### Finding the biaxial strain in the (001) plane that gives ZnS (zinc blende) the wanted volume per atom

Let's find, for ZnS (zinc blende), the biaxial strain in the (001) plane at which the volume per atom is 19.930 Å³, allowing 0.030 Å³ either way. The calculations are done with PBE in GPAW 26.7.0. Our options for the calculation are -1.2, 0, +1.2 and +2.4 %. Any answer has to be one of these.

First we try 0 %, which gives 20.126 Å³. Here is the reasoning. The value is too high, and stretching a crystal usually gives it more volume. Following that, we pick −1.2 % and get 19.919 Å³. That is within the tolerance, so we stop. To get exactly 19.930 Å³, interpolation between the runs suggests about −1.14 %.